Goal: a minimum direct gap of 0.71 eV, with a tolerance of 0.06 eV. Candidates: 10 crystals with the Heusler structure. Method: PBEsol in VASP, one crystal per run.

Known from earlier calculations, the mean nearest-neighbour distance values of the candidates are as follows.

```
candidate  mean nearest-neighbour distance (Å)
Ca2AuAs                                  3.096
Ca2AuP                                   3.052
Cs2IBr                                   3.806
Cs2HgS                                   3.584
CsNa2As                                  3.319
Sr2AuAs                                  3.255
CsNa2P                                   3.255
KNa2As                                   3.173
Sr2AuP                                   3.212
Sr2AuSb                                  3.366
```

Earlier results for crystals with the Heusler structure show that a larger mean nearest-neighbour distance mostly goes with a larger minimum direct gap. This guides the choice. Starting with CsNa2As gives 0.58 eV. The last result is below the target, so the search moves to a larger mean nearest-neighbour distance. Sr2AuSb, with 3.366 Å, gives 0.67 eV. That matches 0.71 eV within the tolerance, so this is the crystal.